For Rh (fcc), the share of Rh replaced by V is varied until the lattice parameter a comes to 3.775 Å within 0.001 Å. Runs use the unnamed code with HSE06. Each run must use one of the following settings: 0, 3.7, 6.25 and 12.5 %.

At 6.25 %, the first calculation gives 3.772 Å.

The value is too low. With only one run the direction is unknown, so the next run probes 0 % and gives 3.779 Å.

The last two runs give a linear estimate of about 3.6 %, so the next run is at 3.7 %, the nearest available setting. It gives 3.775 Å.

This is within the tolerance, so the search ends.